## Finding the pressure that gives Ta3VO10 (Pm) the wanted lattice parameter c

For Ta3VO10 (Pm), I'm looking for the pressure that gives a lattice parameter c of 12.675 Å ± 0.009 Å, using revPBE+D3(BJ)-ATM in the unnamed plane-wave code. Calculations were possible at 0, 2.5, 5 and 10 GPa, and at no other settings.

Starting point 0 GPa, result 12.776 Å. The value so far is too high. Since pressure usually shortens the lattice parameters, the next run goes to 5 GPa, which gives 12.676 Å. That is within the tolerance, so the search stops here.